## The minimum direct gap of crystals of space group I-42m and a search for a target value

The task: among 9 crystals of space group I-42m, find one whose minimum direct gap is 1.69 eV, within 0.10 eV. We run PBEsol+D3(BJ) in GPAW 26.7.0 for one crystal at a time. The crystal structures were relaxed beforehand with a different method, r2SCAN.

The mean atomic mass is already known for every candidate. Here it is:

| candidate | mean atomic mass (u) |
|---|---|
| Zn2GaAgSe4 | 78 |
| Na2SrGeS4 | 42 |
| Na2SrSiS4 | 36 |
| CdCu2SiTe4 | 97 |
| CdCu2SiSe4 | 73 |
| Li2MgGeSe4 | 53 |
| Na2SrPbS4 | 59 |
| MgBe3O4 | 14 |
| Na2SrSnS4 | 48 |

Among crystals of space group I-42m, a higher mean atomic mass mostly goes with a smaller minimum direct gap, according to earlier results. That helps us pick the next candidate. We start with Zn2GaAgSe4. The result is 0.66 eV. We are below the target. So we look for a lower mean atomic mass. Na2SrPbS4, at 59 u, gives 1.74 eV. So the search ends here, after two runs. This is the crystal we wanted.